**How the biaxial strain in the (111) plane must be set to reach the wanted density in RbF (rock salt)**

Problem: at which biaxial strain in the (111) plane does the density of RbF (rock salt) reach 3.909 g/cm³, to within 0.004 g/cm³? This is answered by calculations with PBEsol in Quantum ESPRESSO 7.5. The runs are restricted to 0, +0.8, +1.6 and +2.4 %, and no other settings are available.

We start at 0 % and obtain 3.938 g/cm³.
At present the value is too high. It is known that stretching a crystal usually lowers its density, so the search moves to +1.6 %. This gives 3.879 g/cm³.
A straight line through the two latest results meets the target near +0.79 %, so the next run is at +0.8 %: 3.907 g/cm³.
This falls within the tolerance, which ends the search.